To identify a crystal with a minimum direct gap of 0.7 eV (tolerance 0.1 eV) among 9 crystals of space group P4_2/mnm, r2SCAN calculations were run in GPAW 26.7.0 for one candidate at a time. Earlier calculations had given the volume per atom of every candidate. These values are collected in the following table.

| candidate | volume per atom (Å³) |
|---|---|
| HfO2 | 12.6 |
| GeO2 | 9.3 |
| AlP | 21.5 |
| SiC | 10.8 |
| Ga3Ru | 17.5 |
| Ga3Fe | 15.6 |
| In3Ru | 22.4 |
| ZnS | 20.4 |
| Ga3Os | 17.8 |

Among crystals of space group P4_2/mnm, earlier results showed that the minimum direct gap was mostly smaller where the volume per atom was larger, and candidates were chosen accordingly. A first calculation for SiC yielded a minimum direct gap of 3.3 eV. The result was too high, so a crystal with a larger volume per atom was chosen next: ZnS, with a volume per atom of 20.4 Å³. It gave 2.9 eV. The next candidate, In3Ru, was chosen for its larger volume per atom of 22.4 Å³, because the previous value was too high. It gave 0.8 eV. This value agreed with the target of 0.7 eV within the tolerance, and the crystal was taken as the one sought.